Target: volume per atom of SnO2 (rutile) equal to 11.885 Å³ within 0.020 Å³, varying strain along [001] under uniaxial stress. Method rigid-ion Morse, code LAMMPS. There are no runs outside -3, -1.5, 0, +1.5 and +3 %, so intermediate settings cannot be checked.

A first run at 0 % yields 11.966 Å³. The last value is too high, and stretching a crystal usually gives it more volume. The next setting is therefore -3 %, with a result of 11.798 Å³. A straight line through the last two runs hits the target at about -1.4 %. The nearest available setting is -1.5 %, which gives 11.883 Å³. This meets the target within the tolerance. Total: three runs.